This workflow searches 11 crystals that contain germanium for one whose minimum direct gap equals 1.238 eV to within 0.200 eV, calculating candidates one after another with r2SCAN+rVV10 in the unnamed code.

Earlier calculations already provide the volume per atom for every candidate, and these values are collected in the following table.

```
candidate    structure  volume per atom (Å³)
GeBiSb3Te7        P3m1                 32.11
KGe2BiO6         I-42m                 10.81
AlGeTe3          P-31m                 29.86
Si3Ge3N8            Cc                 11.30
Ge2SeS              Pm                 22.50
Sc2Ge2Se2S3       P3m1                 21.65
GeSb2Se4           R3m                 25.92
Zr2GeSnO8          I-4                 10.92
SiGe3O8           Pmmm                  8.87
SiGe              Imm2                 21.19
Sr2HfGeO6        Fm-3m                 12.22
```

Among crystals that contain germanium, earlier results show that those with a larger volume per atom mostly have a smaller minimum direct gap. This guides the choice of the next candidate.

Starting the search, GeSb2Se4 is calculated first and gives 0.284 eV.

This is too low, so the next candidate should have a smaller volume per atom. The choice is SiGe, whose volume per atom is 21.19 Å³, and it gives 1.302 eV.

The result matches the target of 1.238 eV within the tolerance, so the search stops with this crystal.